Target: a minimum direct gap of 4.51 eV ± 0.20 eV, among 16 crystals of two elements. Each minimum direct gap is calculated individually with B3LYP in the unnamed plane-wave code. Before these calculations, all structures had been relaxed with PBE.

Known values of the mean atomic mass for the candidates:

| candidate | structure | mean atomic mass (u) |
|---|---|---|
| FeAs2 | Pnnm | 69 |
| RuAs2 | Pnnm | 84 |
| SiO2 | rutile | 20 |
| SiO2 | I4_1/amd | 20 |
| HfO2 | rutile | 70 |
| BAs | zinc blende | 43 |
| AlAs | zinc blende | 51 |
| GaAs | zinc blende | 72 |
| ZrO2 | P4_2/mnm | 41 |
| Si7Sn | P-43m | 39 |
| AlN | NiAs type | 20 |
| SnO2 | P4_2/nmc | 50 |
| CoP2 | P2_1/c | 40 |
| Na2O | antifluorite | 21 |
| Si7Ge | P-43m | 34 |
| TiO2 | P4_2/nmc | 27 |

Among crystals of two elements, a higher mean atomic mass has mostly gone with a smaller minimum direct gap in earlier results. The search uses this to pick candidates. We start with SiO2 (rutile). Its minimum direct gap comes out as 7.45 eV. Too high. The next candidate, BAs, has a higher mean atomic mass of 43 u and gives 4.57 eV. With this result, the sought crystal is found and the search is complete.